The product of resistivity and mean free path of MoP (WC type) as a function of pressure

I sought the pressure at which the product of resistivity and mean free path of MoP (WC type) comes to 11.33 ×10⁻¹⁶ Ω m² with a tolerance of 0.02 ×10⁻¹⁶ Ω m², running r2SCAN calculations in the unnamed plane-wave code at several settings. The available data are limited to the settings 0, 4, 8 and 16 GPa.

At 0 GPa, the starting point, the result is 11.46 ×10⁻¹⁶ Ω m². I began at one end of the range of settings, and the result there was too high. All remaining candidates lie on the opposite side, so the second run uses 4 GPa. It gives 11.33 ×10⁻¹⁶ Ω m². With this result inside the tolerance, no further runs are needed. The search took two runs.